# Selecting a crystal with a target effective hole mass from crystals of three elements

The question addressed here is which of 8 crystals of three elements has an effective hole mass of 0.5 mₑ, within 0.1 mₑ. The effective hole mass is calculated with PBE in CP2K for one candidate at a time. The crystal structures used in these calculations had previously been relaxed with PBEsol.

The band gap of each candidate, known from earlier calculations, is listed in the following table.

<table>
<tr><th>candidate</th><th>band gap (eV)</th></tr>
<tr><td>TaGaC2 (P6_3mc)</td><td>0.59</td></tr>
<tr><td>Zr3HfO8 (Pm)</td><td>4.27</td></tr>
<tr><td>Sc3InO6 (Cm)</td><td>3.57</td></tr>
<tr><td>TiSiC2 (R3m)</td><td>1.31</td></tr>
<tr><td>In3AsP2 (Cc)</td><td>0.31</td></tr>
<tr><td>Ce2ZrO6 (P-3m1)</td><td>1.93</td></tr>
<tr><td>B3P2N (Imm2)</td><td>0.70</td></tr>
<tr><td>NbBiO4 (P-4m2)</td><td>0.48</td></tr>
</table>

For crystals of three elements, earlier results indicate that a larger band gap mostly comes with a larger effective hole mass. This relation is used to direct the search.

Starting with TiSiC2, the calculation gives an effective hole mass of 1.4 mₑ. The result lies above the target, so the next candidate should have a smaller band gap. This is In3AsP2, whose band gap is 0.31 eV, and it yields 0.1 mₑ. The last two results, joined by a straight line, point to a band gap of about 0.62 eV. The search therefore continues with TaGaC2, whose band gap of 0.59 eV is the closest among those left, and obtains 0.9 mₑ. A linear estimate from the two latest results gives a band gap of about 0.45 eV for the target, and NbBiO4, which at 0.48 eV comes nearest among the remaining crystals, gives 0.7 mₑ. After four runs, the search ends without a match. Taken together with the rule that guided the selection, the results so far place the wanted crystal at a band gap between 0.31 eV and 0.48 eV, yet none of the candidates still untried falls within that interval. The closest result obtained was that of NbBiO4, at 0.7 mₑ.